Crystals that contain aluminium: picking one by its degree of spin polarisation near the Fermi level

We search 12 crystals that contain aluminium for a degree of spin polarisation near the Fermi level of 28.6 %, within 3.0 %, calculating one candidate at a time with rSCAN in VASP 6.6.1. We don't relax the structures in these runs. That step uses PBE, a different method, and happens first. Here is the mean atomic mass for all the candidates, known before we begin:

| candidate | structure | mean atomic mass (u) |
|---|---|---|
| Tb3Al | Cu3Au type | 126 |
| La2AlNiO6 | R-3 | 46 |
| Zr2MnAl | Heusler | 66 |
| TiAlCoAg | P4mm | 60 |
| Zr2TiAl | Heusler | 64 |
| Ti2AlRuO6 | R3 | 32 |
| Nb3Mn3Al2 | R3m | 62 |
| La2AlRuO6 | R-3 | 50 |
| La2AlFeO6 | P4/mmm | 46 |
| MnAlGa2 | Heusler | 55 |
| AlCo2Ni | I4/mmm | 51 |
| AlRuBi2O6 | R3 | 64 |

If we look at earlier results for crystals that contain aluminium, a higher mean atomic mass mostly comes with a lower degree of spin polarisation near the Fermi level. We choose the next candidate with that in mind.

Our first calculation, for La2AlNiO6, gives a degree of spin polarisation near the Fermi level of 100.0 %. Since we're above the target, we try Zr2MnAl, with its higher mean atomic mass of 66 u. It gives 18.4 %. Since we're below the target, we try TiAlCoAg, with its lower mean atomic mass of 60 u. It gives 40.9 %. That lands too high. We choose Zr2TiAl, which has a higher mean atomic mass of 64 u, and get 30.3 %. With 30.3 %, Zr2TiAl meets the target of 28.6 %, and we stop.